### Finding the pressure that gives TiSnPb2O6 (P4/mmm) a target density

I look for the pressure that gives TiSnPb2O6 (P4/mmm) a density of 9.25 g/cm³, within 0.02 g/cm³. Method: PBEsol, run in VASP. My choice is limited to 0, 3, 6, 9 and 12 GPa.

At 0 GPa the result is 8.79 g/cm³. The value so far is too low. Since pressure raises the density, I moved to 6 GPa, which gave 9.07 g/cm³. Drawing a straight line through the last two results, I expect the target at about 9.9 GPa. At 9 GPa, the nearest setting, the result is 9.20 g/cm³. Still short of the target. I move further, to 12 GPa: 9.32 g/cm³. I found no setting within the tolerance. Between the neighbours 9 GPa and 12 GPa the result passes 9.25 g/cm³, at about 10.3 GPa if I draw a straight line. The nearer of the two is 9 GPa, with 9.20 g/cm³.